For TaV2 (cubic Laves), we seek the strain along [111] under uniaxial stress at which the volume per atom comes to 15.155 Å³ within 0.005 Å³, using PET-OMat-S calculations in UPET. Calculations are available only at -1.6, -0.8, 0, +0.8 and +1.6 %, so the answer must be chosen from these settings.

At 0 %, the starting point, the result is 15.133 Å³. It is known that stretching a crystal usually gives it more volume. The present value is too low, so the search moves to +1.6 % and obtains 15.184 Å³. The last two points, joined by a straight line, meet the target at roughly +0.69 %. The closest available setting is +0.8 %, with a result of 15.155 Å³. The result is within the tolerance, which ends the search after three runs.